Searching crystals of four elements for a crystal with the wanted band gap

The question is which of 10 crystals of four elements has a band gap of 0.65 eV, within 0.10 eV. I calculate the band gap with PBE+D3 in CP2K 2026.2, one candidate at a time. These values use structures that I first relax with r2SCAN. For each candidate, the mean atomic mass is already known. The table gives it.

```
candidate          mean atomic mass (u)
NaLiAu2Ge2 (Imm2)                    95
KAg2BN2 (I4/mmm)                     49
Al2GaSb2As (Imm2)                    74
Cu2ZnSnSe4 (Amm2)                    78
MgZnAl4O8 (Cm)                       23
AlGaInAs3 (Cc)                       73
Zn3BiAs2P (P-6m2)                    84
CdGe2SnO7 (C2)                       44
AlGa2InSb4 (Cm)                      96
CdSi2SnO7 (C2)                       36
```

Earlier results for crystals of four elements show that those with a higher mean atomic mass mostly have a smaller band gap, and I use that to guide the choice. For NaLiAu2Ge2, the first candidate, the band gap comes out at 0.00 eV. That is too low, so I take a crystal with a lower mean atomic mass next: Cu2ZnSnSe4, whose mean atomic mass is 78 u. It gives 0.00 eV. Too low, so I move to a lower mean atomic mass. AlGaInAs3 has 73 u and comes out at 0.60 eV. It falls within the tolerance, so this crystal is the one, found after three runs.